The aim is to find, among 11 crystals of space group R-3m that contain fluorine, one whose maximum zone-centre phonon frequency without LO shift equals 421 cm⁻¹ within 7 cm⁻¹. Candidates are calculated one at a time with PBE, using VASP.

The volume per atom of each candidate is known from earlier calculations and is listed below.

| candidate | volume per atom (Å³) |
|---|---|
| LiAgF2 | 12.54 |
| CdPbF4 | 15.79 |
| NaInF4 | 13.40 |
| SrCaF4 | 15.35 |
| BaCdF4 | 17.12 |
| NaSbF4 | 14.86 |
| KYF4 | 16.49 |
| SrPbF4 | 17.38 |
| BaPbF4 | 19.28 |
| LiGaF4 | 10.55 |
| LiInF4 | 12.16 |

Among crystals of space group R-3m that contain fluorine, a larger volume per atom mostly goes with a lower maximum zone-centre phonon frequency without LO shift, according to earlier results. The search uses this trend.

1. We start with LiInF4, which gives 472 cm⁻¹.
2. This is above the target, so a crystal with a larger volume per atom is next: NaInF4, with 13.40 Å³. It gives 454 cm⁻¹.
3. Drawing a straight line through the last two points gives a volume per atom of about 15.67 Å³ for the target. CdPbF4, with 15.79 Å³, is the nearest of those left and gives 317 cm⁻¹.
4. From the last two results, a linear estimate suggests a volume per atom of about 13.98 Å³. Among the remaining crystals, NaSbF4 (14.86 Å³) is closest, and its value is 417 cm⁻¹.

This crystal is therefore the one sought, found after four runs.